## Finding the pressure that sets the minimum direct gap of AlPO4 (I-4)

Which pressure gives AlPO4 (I-4) a minimum direct gap of 6.499 eV, within 0.030 eV? Runs with PBEsol in VASP are used to find it. Runs are available only at 0, 4, 8 and 12 GPa.

At 8 GPa, the first run gives 6.442 eV. The value falls short of the target. With only one run the direction is unclear. At 4 GPa, the second run gives 6.209 eV. The direction was wrong. At 12 GPa, on the other side, the result is 6.516 eV. No further runs are needed. The tolerance is met. An exact value of 6.499 eV would lie at about 11.08 GPa, by interpolation between the runs.